**The band gap of crystals of space group I-42d and the choice of a crystal**

The question is which of 12 crystals of space group I-42d has a band gap of 5.2 eV, within 0.2 eV. The band gap is calculated with r2SCAN in VASP, one candidate at a time. Before these calculations, the structures were relaxed with PBEsol.

Already known for each candidate is the mean atomic mass, listed as follows.

| candidate | mean atomic mass (u) |
|---|---|
| InCuO2 | 52.59 |
| CuBS2 | 34.62 |
| ZnCN2 | 26.35 |
| SnO2 | 50.24 |
| CuInS2 | 60.62 |
| NaPN2 | 20.49 |
| SiO2 | 20.03 |
| CuBO2 | 26.59 |
| CuBTe2 | 82.39 |
| AgGaS2 | 60.43 |
| AlAgS2 | 49.74 |
| CuBSe2 | 58.07 |

Since earlier results for crystals of space group I-42d mostly pair a higher mean atomic mass with a smaller band gap, the search is steered accordingly. The search starts with CuBO2, which gives 1.2 eV. Since the result is too low, SiO2 is taken next, with its lower mean atomic mass of 20.03 u. It gives 6.4 eV. The last two results, joined by a straight line, point to a mean atomic mass of about 21.54 u. Of the remaining crystals, NaPN2, with 20.49 u, is closest and gives 5.3 eV. This is the crystal in question, and no further candidates need be examined.